Aim: find which of 9 crystals of space group P4/mmm has a density of 8.415 g/cm³, within 0.100 g/cm³. The density is calculated with PBE in Quantum ESPRESSO, one candidate at a time.

The mean atomic mass is already known for each candidate:

```
candidate,mean atomic mass (u)
Sr3Ti2NbO9,40
Li2TaNbO6,38
BaHf2SnO6,71
Ca2TaInO6,47
Sr3Ti2PbO9,47
LuBi2ClO4,87
NbSnPb2O6,72
SnPbSeO2,87
Sr2TaSnO6,57
```

Earlier results for crystals of space group P4/mmm show a trend. Those with a higher mean atomic mass mostly have a higher density. This guides the choice of candidates.

Start with Sr3Ti2NbO9. The run gives 5.210 g/cm³. The result is too low. Next is a crystal with a higher mean atomic mass: LuBi2ClO4, with 87 u. It gives 8.570 g/cm³. This is too high. The next choice is NbSnPb2O6, whose mean atomic mass is lower, at 72 u. It gives 8.426 g/cm³. NbSnPb2O6 gives 8.426 g/cm³. This meets the target of 8.415 g/cm³, after three runs.